Using SIESTA 5.4.2 with vdW-DF-C09, the workflow calculates the density of states near the Fermi level of 9 crystals of space group P4/mmm that contain oxygen one by one until it finds a value of 0.62 states/eV per atom, within 0.01 states/eV per atom. The structures used here were relaxed beforehand with PBEsol, a separate method from the one used for the properties.

Each candidate's mean atomic mass is already known and serves as a guide. The values are listed below.

```
candidate,mean atomic mass (u)
La2ScFeO6,47
La2ScTiO6,47
Ba2TiNbO6,51
La2ScBiO6,63
La2ScRuO6,52
VRuBi2O6,67
La2AlNiO6,46
Ba2NbFeO6,52
BaNb2PbO6,63
```

Earlier results for crystals of space group P4/mmm that contain oxygen indicate that a higher mean atomic mass mostly goes with a higher density of states near the Fermi level, and the workflow uses this to choose among the candidates. Beginning with Ba2NbFeO6, the workflow obtains a density of states near the Fermi level of 0.26 states/eV per atom. Since the result lies below the target, a crystal with a higher mean atomic mass is taken next: VRuBi2O6, at 67 u, which gives 0.62 states/eV per atom. Since the result lies within the tolerance around the target of 0.62 states/eV per atom, this crystal is the one sought, and the search is complete.